For Al2CoRu (P4/mmm), I'm looking for the pressure that gives a Fermi velocity of 3.960 ×10⁵ m/s ± 0.010 ×10⁵ m/s, using PBE in GPAW. Calculations were possible at 0, 3, 6 and 9 GPa, and at no other settings.

Starting at 0 GPa gives 3.924 ×10⁵ m/s.

First run: an extreme setting, and the value is too low. There is nothing further out in that direction, so the search moves the other way. 3 GPa gives 3.980 ×10⁵ m/s. This search ends without a match. The target, 3.960 ×10⁵ m/s, falls between the results for the neighbouring settings 0 GPa and 3 GPa, and neither is close enough. 3 GPa comes nearest, with 3.980 ×10⁵ m/s. A linear estimate puts the target at roughly 1.9 GPa.